**Minimum direct gap of TaCuS3 (Pnma) as a function of biaxial strain in the (001) plane**

Exercise: at which biaxial strain in the (001) plane does the minimum direct gap of TaCuS3 (Pnma) reach 0.338 eV, within 0.010 eV? We answer this with PBEsol calculations in VASP. Consider only -1.2, 0, +1.2 and +2.4 %, since runs at any other setting are not possible here.

Start with +1.2 %. The result is 0.458 eV. This is too high. One run does not show which direction lowers the value, so a second run is made at 0 %. It gives 0.341 eV. Since this agrees with the target 0.338 eV within the tolerance, the search stops here.